Among 11 films with (001) faces, a crystal with an ionisation energy of 5.9 eV, within 0.2 eV, is sought. Calculations with HSE06@PBE in GPAW are carried out for one candidate after another. Prior to these calculations, all structures were relaxed with PBE. For each candidate, the band gap had already been calculated. These values are collected in the table below.

```
candidate      crystal structure                   film  band gap (eV)
HfSnO4(001)                 P2/c                  5.3 Å           3.72
CaWO4(001)                I4_1/a                  8.6 Å           5.81
Li2SO4(001)               P2_1/c                  8.0 Å           7.41
Ag2SO4(001)                 Fddd                 15.3 Å           2.92
KClO4(001)                     –  7 Å, O at the surface           7.42
MgC2(001)                 I4/mmm                 11.3 Å           3.66
LuN(001)               rock salt                  4.7 Å           1.71
GaBiO3(001)                 C2/m                 20.7 Å           2.99
Hf3W2O10(001)                  –  8 Å, W at the surface           1.49
CsBSe3(001)               P2_1/c                 12.2 Å           2.54
Ga2Ge2O7(001)               C2/c                 13.9 Å           4.44
```

Earlier results for films with (001) faces show that those with a larger band gap mostly have a higher ionisation energy. This was used to guide the choice of candidates.

Ga2Ge2O7(001) is calculated first. An ionisation energy of 8.7 eV is obtained. A crystal with a smaller band gap is required, as the last value is too high. Hf3W2O10(001), whose band gap is 1.49 eV, yields 4.5 eV. The straight line through the two latest results indicates a band gap of about 2.47 eV. Among those left, CsBSe3(001), at 2.54 eV, is nearest. It yields 5.1 eV. A straight line through the last two results puts the target at a band gap of about 3.94 eV. Of the remaining candidates, HfSnO4(001) comes closest with 3.72 eV, and it gives 7.3 eV. A straight line through the last two results puts the target at a band gap of about 2.97 eV. Of the remaining candidates, GaBiO3(001) comes closest (2.99 eV), and it gives 5.9 eV. The target of 5.9 eV is matched within the tolerance by this crystal, and the search was closed after five runs.